**Films that contain boron: looking for a given ionisation energy**

This search goes through 8 films that contain boron to find one with an ionisation energy of 7.365 eV within 0.080 eV. Candidates are calculated one by one using HSE06@PBE in GPAW. The crystal structures had been relaxed with PBEsol before these calculations. From earlier calculations we already know the band gap of every candidate. The values are collected here:

\begin{tabular}{lrrr}
\hline
candidate & crystal structure & film & band gap (eV) \\
\hline
NbBO4(110) & I4\_1/amd & 8.8 Å & 4.8 \\
BPC2(110) & P222\_1 & 14.3 Å & 0.9 \\
BN(11-20) & wurtzite & 6.4 Å & 5.1 \\
BP(110) & zinc blende & 11.2 Å & 1.0 \\
GaBSbAs(11-20) & R3m & 7.7 Å & 1.2 \\
B4PN3(010) & Cm & 5.4 Å & 3.8 \\
BAs(110) & zinc blende & 21.9 Å & 1.0 \\
GaBSO2(010) & Ima2 & 13.5 Å & 2.2 \\
\hline
\end{tabular}

Earlier results for films that contain boron show that those with a larger band gap mostly have a higher ionisation energy. We use this to guide the choice.

Our first candidate, GaBSO2(010), gives an ionisation energy of 7.011 eV. We are below the target. The next crystal, B4PN3(010), has a larger band gap (3.8 eV) and gives 6.412 eV. The result for B4PN3(010) breaks the rule of thumb, a reminder that the band gap is not the only factor. The search continues. Since the result is too low, the next candidate should have a larger band gap. We take BN(11-20) (5.1 eV) and get 7.359 eV. This is the crystal we were looking for, so the search stops here.